### Screening crystals of space group P-4m2 for a target lattice parameter a

Which of 9 crystals of space group P-4m2 has a lattice parameter a of 3.39 Å, within 0.04 Å? The lattice parameter a is calculated with revTPSS in VASP 6.6.1, one candidate at a time.

For every candidate, the mean atomic mass is known in advance, as listed here.

```
candidate  mean atomic mass (u)
ScNbO4                       34
In2SbP                       96
Al2SbP                       52
ZnCdTe2                     108
Ga2SbP                       73
NbAlO4                       31
TaAlO4                       45
In2AsP                       84
AlInP2                       51
```

As a guide, earlier data on crystals of space group P-4m2 show that the lattice parameter a is mostly larger for those whose mean atomic mass is higher.

Candidate 1 is AlInP2, and the result is 4.02 Å. The value lies above the target, so NbAlO4, whose mean atomic mass is lower at 31 u, is calculated next. It gives 3.39 Å. The search ends here, since this crystal meets the target within the tolerance.